Which share of C replaced by Si gives TaC (rock salt) a density of 11.59 g/cm³, within 0.20 g/cm³? Calculations with MACE-MPA-0 in MACE 0.3.16 settle this. We can run the calculations only at 0, 25, 50, 75 and 100 %.

Starting at 0 %, we obtain 14.35 g/cm³. Our first run sits at an extreme setting, and its value comes out too high. Only settings on one side remain, so we try 50 % next, which gives 12.21 g/cm³. The linear estimate from the last two runs points to about 64 %, so we run the nearest setting, 75 %, and get 11.47 g/cm³. That is within the tolerance, so no further runs are needed.

For reference, the next table shows each run from this page in the order in which it was made.

```
share replaced (%)  density (g/cm³)
0                             14.35
50                            12.21
75                            11.47
```